### Matching a wanted minimum direct gap within a set of crystals of two elements

This brief records a search among 16 crystals of two elements for a minimum direct gap of 4.22 eV (tolerance 0.10 eV). Each candidate is calculated in turn with VASP 6.6.1 at the revTPSS level. The crystal structures had been relaxed beforehand with r2SCAN.

The mean atomic mass of each candidate is already known and is listed below.

| candidate | mean atomic mass (u) |
|---|---|
| Ga2O3 (C2/m) | 37.49 |
| ZnS (P6_3mc) | 48.72 |
| GaAs (zinc blende) | 72.32 |
| In2O3 (R-3c) | 55.53 |
| MgS (P6_3mc) | 28.18 |
| ZnS (zinc blende) | 48.72 |
| GeC (wurtzite) | 42.32 |
| Si7Ge3 (Imm2) | 41.45 |
| AlN (wurtzite) | 20.49 |
| InBr3 (R-3c) | 88.63 |
| Nb2O5 (Pbam) | 37.97 |
| TiO2 (P2_1/c) | 26.62 |
| ZnS (R3m) | 48.72 |
| GeC (zinc blende) | 42.32 |
| GeC (P3m1) | 42.32 |
| CdSe (wurtzite) | 95.69 |

Earlier results for crystals of two elements show that those with a higher mean atomic mass mostly have a smaller minimum direct gap. This relation guides the choice of the next candidate. GeC (P3m1) is calculated first. Its minimum direct gap is 3.18 eV. The value lies below the target. Moving to a lower mean atomic mass, the next choice is AlN (mean atomic mass: 20.49 u), with the result 4.21 eV. The result for AlN, 4.21 eV, is within tolerance, completing the search after two runs.